## Finding the biaxial strain in its plane that gives MoS2 (single layer) a chosen band gap

At what biaxial strain in its plane does the band gap of MoS2 (single layer) reach 1.4 eV, to within 0.1 eV? We answer this with calculations using HSE06 in VASP 6.6.1. Before these calculations, all structures were relaxed using PBEsol. The runs are restricted to 0, +1, +2 and +4 %, and no other settings can be used.

A first run at +2 % yields 1.9 eV. That value is too high, but a single run does not show in which direction to move. A second run at +1 % gives 2.2 eV. A straight line through the last two runs reaches the target at about +3.7 %. The nearest available setting is +4 %, which gives 1.4 eV. That is within the tolerance, so the search finishes after three runs.